Crystals that contain gallium: identification of a crystal with a specified effective electron mass

A crystal with an effective electron mass of 0.15 mₑ (tolerance 0.01 mₑ) is sought among 9 crystals that contain gallium. Each candidate is calculated in turn, using PBE in GPAW. The crystal structures had been relaxed beforehand with PBEsol.

Earlier calculations give the band gap of all candidates. They are collected in the following table.

| candidate | band gap (eV) |
|---|---|
| AlGaIn2O6 (P-6m2) | 1.883 |
| Ga2HgSe4 (I-4) | 1.060 |
| ScAlGa2Se6 (R3) | 0.797 |
| AlGa2InO6 (R3) | 2.720 |
| Lu2AlGaO6 (R3) | 4.468 |
| AlGa2InP4 (Amm2) | 1.178 |
| Ga4InAsP4 (I-4) | 1.371 |
| Zn2AlGa2InO8 (Pm) | 1.555 |
| Zn2Al3GaO8 (R-3m) | 3.630 |

In earlier results for crystals that contain gallium, the effective electron mass is mostly larger where the band gap is larger. This was taken as a guide for the search among crystals that contain gallium.

1. Lu2AlGaO6 is calculated first: 0.40 mₑ.
2. Since the result is too high, Ga4InAsP4 follows, its band gap being smaller at 1.371 eV. It gives 0.09 mₑ.
3. From a straight line through the latest two points, a band gap of about 1.970 eV is expected. AlGaIn2O6 (1.883 eV) is calculated next: 0.24 mₑ.
4. Linear estimate: band gap about 1.576 eV. The closest remaining candidate is Zn2AlGa2InO8, at 1.555 eV. Result: 0.23 mₑ.

No untried candidate lies between 1.371 eV and 1.555 eV in band gap, which is the range indicated for the wanted crystal by the results and the search rule. The search was therefore stopped after four runs. Closest value recorded: 0.09 mₑ, for Ga4InAsP4.